Aim: find the share of Ge replaced by Si at which ZnGeCS (P3m1) has a lattice parameter a of 3.44 Å, within 0.01 Å. Calculations with PET-OMat-S in UPET. Runs can be set up at 0, 33.3, 66.7 and 100 %. Intermediate settings are not possible.

At 66.7 % the first run gives 3.36 Å.
Too low. One run does not show which way to go, so a second run at 100 %: 3.31 Å.
From a linear estimate through the last two points, the target lies at about 13 %. The nearest setting available is 0 %, which gives 3.44 Å.
The target was 3.44 Å, and this result is within tolerance. Done.

Each of the runs above appears in the following table, earliest first.

| share replaced (%) | a (Å) |
|---|---|
| 66.7 | 3.36 |
| 100 | 3.31 |
| 0 | 3.44 |